For SrTe (rock salt), the question was which share of Sr replaced by Ca would bring the lattice parameter a to 6.532 Å, within 0.020 Å. Runs with PBEsol in Quantum ESPRESSO were made to settle it. The available settings were 0, 25, 50, 75 and 100 %, and no calculations were made between or beyond them.

The first run, at 50 %, gave 6.461 Å. As the first value was too low and its trend unknown, a second run was made at 25 %, which gave 6.537 Å. This was within the tolerance of the target, and the search ended after two runs.